This search covers 12 crystals of three elements. It seeks a density of 3.188 g/cm³ (tolerance 0.300 g/cm³) and calculates it with vdW-DF-cx in SIESTA for one candidate at a time.

The mean atomic mass of each candidate is already known:

```
candidate         structure  mean atomic mass (u)
MgGeP2               Pna2_1                  39.7
KPbCl3     cubic perovskite                  70.5
NiRhMo6                Pm-3                  92.2
MgSnO2                 P3m1                  43.8
AuPdSn2               P-3m1                 135.2
BaTiO3                  R3m                  46.6
Hg2Pb3Se5              C2/m                 141.8
GaTlTe2              I4/mcm                 132.3
Ba2Cl2O                Ibam                  72.3
Cu3AsS3                 R3c                  51.7
ZnCdSe2                P3m1                  83.9
In2AsN                  R3m                  79.6
```

Earlier results show a pattern for crystals of three elements. Those with a higher mean atomic mass mostly also have a higher density, which guides the next pick.

The search starts with MgSnO2, which gives 4.616 g/cm³. Too high. Next comes MgGeP2, with a lower mean atomic mass of 39.7 u, giving 2.888 g/cm³. This crystal is the one looked for, found after two runs.